The question for BaZrAl4Ge4 (P2/m) is which share of Ge replaced by Si gives a Young's modulus of 89.61 GPa within 0.80 GPa. Runs with MACE-MPA-0 in MACE settle it. The available runs cover 25, 50, 75 and 100 % and no other settings.

We start at 50 % and obtain 80.02 GPa.

The result falls short of the target. To find the direction, we run at 25 % and obtain 74.48 GPa.

From the last two runs, a linear estimate gives 93 %. At 100 %, the closest available setting, the result is 89.92 GPa.

This is within the tolerance, so the search stops here.

The runs from this report are summarised below in the order they were made.

```
share replaced (%)  Young's modulus (GPa)
50                                  80.02
25                                  74.48
100                                 89.92
```